The target is a density of 3.40 g/cm³ for P4SeS5 (Cm), within 0.01 g/cm³. I varied the pressure and calculated each setting with LDA in CP2K. The runs are limited to 0, 0.5, 1 and 2 GPa.

I started at 0.5 GPa. That gives 3.35 g/cm³. Right now the value is too low. Since pressure raises the density, I moved to 1 GPa. The value there is 3.40 g/cm³. This one is within the tolerance. The search is finished.